### Crystals that contain tin: locating a crystal with a chosen maximum zone-centre phonon frequency without LO shift

We search 11 crystals that contain tin for a maximum zone-centre phonon frequency without LO shift of 849 cm⁻¹. The tolerance is 20 cm⁻¹. Candidates are calculated one after the other with PET-OMat-S+D3(BJ) in UPET 0.3.1.

Earlier calculations provide the following values of bulk modulus.

```
candidate,structure,bulk modulus (GPa)
Si3Sn3N8,C2,174
Sn2Se3S,Pc,38
Li2WSnO6,R3,135
SiSnC2,P3m1,163
PtSn2SeS5,P3m1,41
GeSnSeS3,P3m1,41
PtSnSe2S2,Pm,52
SnS2,CdI2 type,38
GeSnO4,Cmmm,197
HfSn2S6,C2/m,39
TiSn2S6,C2/m,40
```

This trend holds for crystals that contain tin in earlier results: a higher bulk modulus mostly means a higher maximum zone-centre phonon frequency without LO shift. It guides the next choice. First, SnS2: the maximum zone-centre phonon frequency without LO shift is 336 cm⁻¹. Since the value is too low, we try SiSnC2. Its bulk modulus of 163 GPa is higher. The result is 847 cm⁻¹. This crystal matches the target of 849 cm⁻¹. No further candidates are needed.